The question is this. Which of 10 crystals of space group R3m has a transverse speed of sound of 3.186 km/s, within 0.020 km/s? The transverse speed of sound is calculated for one candidate at a time, with PET-OMat-S in UPET. For each candidate, the volume per atom has already been calculated. We collect these values here.

```json
[
  {"candidate": "HfTiN2", "volume per atom (Å³)": 13.481},
  {"candidate": "NbGaCS", "volume per atom (Å³)": 14.139},
  {"candidate": "Ga4In4Bi3SbAs4", "volume per atom (Å³)": 31.099},
  {"candidate": "V2Ir9W", "volume per atom (Å³)": 14.310},
  {"candidate": "Al5Sb2As2P", "volume per atom (Å³)": 25.510},
  {"candidate": "AlIn4P5", "volume per atom (Å³)": 25.241},
  {"candidate": "Si4Ge4SnC", "volume per atom (Å³)": 20.815},
  {"candidate": "TaVWC2", "volume per atom (Å³)": 11.597},
  {"candidate": "Al3GaInP5", "volume per atom (Å³)": 21.915},
  {"candidate": "GaIn2B2P5", "volume per atom (Å³)": 18.935}
]
```

For crystals of space group R3m, earlier results indicate that the volume per atom and the transverse speed of sound tend to move in opposite directions. This informs which candidate to try. A first calculation, for Ga4In4Bi3SbAs4, gives a transverse speed of sound of 1.984 km/s. The value is too low. A smaller volume per atom is called for, so HfTiN2 comes next (13.481 Å³). The result is 3.197 km/s. The search is complete after two runs. This is the crystal sought.